# Finding the share of Te replaced by Se that gives Ga2TeS (single layer) the wanted lattice parameter a

For Ga2TeS (single layer), I look for the share of Te replaced by Se that brings the lattice parameter a to 3.8024 Å, with a tolerance of 0.0090 Å. Each run is an r2SCAN calculation in GPAW. The settings at which I am able to carry out runs are 0, 33.3, 66.7 and 100 %.

I start with a run at 66.7 % and obtain 3.7492 Å. This falls short of the target. To learn which way the value moves, I need a second run, and at 33.3 % I get 3.8061 Å. That is close enough to the target of 3.8024 Å, and I stop after two runs.